This section records a search for the share of B replaced by Al that brings the gap between filled and empty levels of BaGeB2O6 (R-3) to 5.17 eV, with a tolerance of 0.05 eV. All runs use HSE06 in the unnamed code. Calculations are available only at the following settings: 0, 7.14, 12.5 and 25 %.

At 12.5 %, the first run yields 5.87 eV.

Too high so far. To find out which way to move, a second run is made at 0 %, and it yields 6.16 eV.

That moved away from the target, so the search turns to 25 %, on the opposite side, which gives 5.14 eV.

This is within the tolerance, and the search ends after three runs.